### Finding a crystal with a wanted Young's modulus among crystals that contain boron

We search 13 crystals that contain boron for a Young's modulus of 50.4 GPa, within 10.0 GPa. Candidates are calculated one by one with MACE-MPA-0 in MACE. The table below shows the volume per atom of each candidate, as found in earlier calculations.

<table>
<tr><th>candidate</th><th>structure</th><th>volume per atom (Å³)</th></tr>
<tr><td>Al2In4B2Sb3As5</td><td>Amm2</td><td>25.79</td></tr>
<tr><td>ScBSO2</td><td>Cc</td><td>12.67</td></tr>
<tr><td>Pt2B</td><td>P4/mmm</td><td>13.07</td></tr>
<tr><td>TaNb3B3C</td><td>R3m</td><td>12.02</td></tr>
<tr><td>Fe4B3</td><td>C2/c</td><td>8.51</td></tr>
<tr><td>LaDyRu6BC3</td><td>P-6m2</td><td>13.08</td></tr>
<tr><td>ScNbB2</td><td>Pmc2_1</td><td>12.21</td></tr>
<tr><td>AlGaBAs3</td><td>C222_1</td><td>20.11</td></tr>
<tr><td>Co2B</td><td>antifluorite</td><td>9.46</td></tr>
<tr><td>Al2B4PN5</td><td>C222</td><td>8.50</td></tr>
<tr><td>MnCrB8</td><td>C2/m</td><td>7.46</td></tr>
<tr><td>Lu2Co5RuB4</td><td>Cmmm</td><td>11.08</td></tr>
<tr><td>ScBP2</td><td>Cm</td><td>15.71</td></tr>
</table>

For crystals that contain boron, earlier results show that a larger volume per atom mostly goes with a lower Young's modulus. This guides the choice. Starting with AlGaBAs3, we obtain 95.2 GPa. Since the value is too high, the next candidate has a larger volume per atom. That is Al2In4B2Sb3As5, with 25.79 Å³. Its result is 52.0 GPa. The target was 50.4 GPa, and this crystal meets it. We stop after two runs.